Among 13 crystals of space group R-3, we search for one whose formation energy is -1.4395 eV/atom within 0.0600 eV/atom. The candidates are calculated one by one with PBEsol, using GPAW 26.7.0.

We start from the known mean atomic mass of each candidate, listed here.

```
candidate,mean atomic mass (u)
NiMo6Te8,110.35
Ba2SrRuSe6,93.72
MnMo6Se8,84.16
TaW6,183.43
InAgGe2O6,46.39
CuSnO3,46.05
Sb3Se8,90.64
W3SnO8,66.52
CaMg3Te8,94.48
MnGeO3,35.11
BaNi2As2O8,40.97
TaAl10Co,42.48
Ti3VS6,38.69
```

For crystals of space group R-3, earlier calculations show that the formation energy is mostly higher where the mean atomic mass is higher. We made use of this trend when choosing candidates. First we calculate Sb3Se8 and obtain -0.0486 eV/atom. Since the value is too high, the next choice is Ti3VS6, with a lower mean atomic mass of 38.69 u. Its result is -1.4229 eV/atom. This is the crystal we were looking for, so the search ends here.